Which of 11 crystals of two elements has a density of 6.839 g/cm³, within 0.400 g/cm³? The density is calculated with PBE in VASP, one candidate at a time.

The candidates are listed below together with their mean atomic mass, which is known beforehand.

| candidate | structure | mean atomic mass (u) |
|---|---|---|
| Sr3Ca5 | I4/mmm | 57.9 |
| GaNi3 | Cu3Au type | 61.5 |
| Hg2Bi | cubic Laves | 203.4 |
| NaC8 | Fddd | 13.2 |
| Al4Sn | R-3m | 45.3 |
| TiS | rock salt | 40.0 |
| Al5Cu | P2/m | 33.1 |
| V2N | CdI2 type | 38.6 |
| Ir2Si | P6_3/mmc | 137.5 |
| NiSb | P6_3/mmc | 90.2 |
| Fe3N4 | Fd-3m | 31.9 |

For crystals of two elements, earlier work suggests a general tendency: where the mean atomic mass is higher, the density is mostly higher as well. The search makes use of this.

1. For V2N, the first crystal examined, the result is 6.038 g/cm³.
2. The result falls short of the target, and the search turns to a higher mean atomic mass. The choice is Al4Sn, at 45.3 u, which yields 3.904 g/cm³.
3. Here the rule of thumb fails: Al4Sn moves the result away from the target, showing that the mean atomic mass does not tell the whole story. The search carries on. With the value below the target, NiSb is chosen for its higher mean atomic mass of 90.2 u. Its result is 6.995 g/cm³.

The result identifies this crystal as the one sought, which concludes the search.